At which pressure does the lattice parameter c of Rb2CuSbCl6 (P-3m1) reach 5.89 Å, within 0.02 Å? Calculations with PBEsol in SIESTA answer this. Each run must use one of the following settings: 0, 1.5, 3, 4.5 and 6 GPa.

The search starts at 0 GPa with a result of 6.03 Å.
It is known that pressure usually shortens the lattice parameters. As the value so far is too high, 3 GPa is chosen next and yields 5.82 Å.
The linear estimate from the last two runs is about 2.0 GPa. The next run uses the nearest available setting, 1.5 GPa, and gives 5.90 Å.
That is close enough to 5.89 Å, and no further runs are made.